The density of LaLuCO (R3m) is to be brought to 8.70 g/cm³, with a tolerance of 0.01 g/cm³, by varying the strain along [0001] under uniaxial stress. All values are obtained from r2SCAN calculations in VASP 6.6.1. Calculations can be carried out at the following settings only: -3, -1.5, 0, +1.5 and +3 %.

A starting value of 8.59 g/cm³ is obtained at 0 %.

The next setting is fixed by the observation that stretching a crystal usually lowers its density. As the present value is too low, the run is made at -3 %. It gives 8.70 g/cm³.

The target of 8.70 g/cm³ is thus met within the tolerance, and the search is complete after two runs.